Matching a target band gap within a set of crystals that contain indium

Among 13 crystals that contain indium, we look for a band gap of 0.694 eV, give or take 0.080 eV. The candidates are calculated one after another using WC in Quantum ESPRESSO 7.5. We took structures that had already been relaxed with PBEsol.

Here are the candidates together with their known mean atomic mass.

| candidate | structure | mean atomic mass (u) |
|---|---|---|
| Y3AlIn2N6 | P31m | 50.6 |
| YIn3N4 | R-3m | 61.2 |
| In5As4P | R3m | 90.5 |
| In2AgAu | P3m1 | 133.6 |
| ScAl2InS6 | R3 | 40.6 |
| AlInAs2 | R3m | 72.9 |
| GaIn3Sb2P2 | Amm2 | 90.0 |
| InPt2Ir | P4/mmm | 174.3 |
| In7As2P3N2 | Cm | 76.8 |
| Sc2GaInO6 | P-6m2 | 37.0 |
| In2Ni3S2 | R-3m | 67.1 |
| GaIn4N5 | R-3m | 59.9 |
| YSc2InN4 | P4/mmm | 43.7 |

In earlier results for crystals that contain indium, mean atomic mass and band gap mostly move in opposite directions: a higher mean atomic mass tends to mean a smaller band gap.

For In2Ni3S2, the first candidate, we obtain 0.000 eV. Since the result is below the target, we pick a crystal with a lower mean atomic mass, namely Sc2GaInO6 (37.0 u). It gives 2.318 eV. Linear estimate from the last two results: a mean atomic mass of about 58.1 u. The nearest remaining candidate is GaIn4N5, with 59.9 u, and it gives 0.205 eV. A linear estimate from the last two results points to a mean atomic mass near 54.6 u. Among those left, Y3AlIn2N6 is closest with 50.6 u, and its result is 0.692 eV. That meets the target of 0.694 eV, and this crystal is the one we were after.